This search looks for the biaxial strain in the (0001) plane at which the strain normal to the plane of Ba2HN (R-3m) equals −0.783 %, with a tolerance of 0.070 %. The calculations are done with PBEsol in Quantum ESPRESSO 7.5. Results can be obtained at -1, -0.5, +0.5 and +1 %, but not at intermediate settings.

Run one is made at +0.5 % and gives −0.367 %.

The value so far is too high. Since a crystal that is stretched in a plane usually gets thinner across it, the next setting is +1 %. It gives −0.747 %.

The target was −0.783 %. This result is within the tolerance, so no further run is needed.